# Effective hole mass of LaYAl2O6 (I-42m) as a function of strain along [100] under uniaxial stress

For LaYAl2O6 (I-42m), the strain along [100] under uniaxial stress is varied until the effective hole mass lies within 0.01 mₑ of 0.99 mₑ. The effective hole mass at each setting is calculated with LDA in VASP 6.6.1. Crystal structures were taken from earlier PBEsol relaxations. Runs are available only at -3.6, -2.4, -1.2 and 0 %.

At 0 %, the starting point, the result is 1.05 mₑ.

With the first run at an end of the range and its result too high, the remaining candidates lie on one side. −2.4 % is run next and gives 0.96 mₑ.

From the last two runs, a straight line places the target at roughly −1.6 %, so the nearest available setting, −1.2 %, is run next and gives 0.99 mₑ.

The value falls inside the tolerance, and the search ends here.